Calculations with VASP, using PBEsol, are employed to determine the share of Zr replaced by Pd at which the volume per atom of ZrCu (CsCl type) equals 15.380 Å³ to within 0.200 Å³. Calculations are, however, available only at 0, 25, 50, 75 and 100 %, so the answer must be drawn from these settings alone.

Starting at 0 %, one obtains 16.788 Å³. 50 % is taken next, because the first run, made at the outermost setting, returned a value that was too high and so left only one direction open. The value at 50 % is 14.742 Å³. A linear estimate from the last two points places the target near 34 %, so the next run is at 25 %, the closest setting available. It gives 15.798 Å³. The available settings do not permit the target to be met. The results for 25 % and 50 %, which are neighbours, lie on either side of 15.380 Å³, yet each misses it by more than the tolerance. 25 % gives the closest value, 15.798 Å³. A straight line between the two results crosses the target at around 35 %.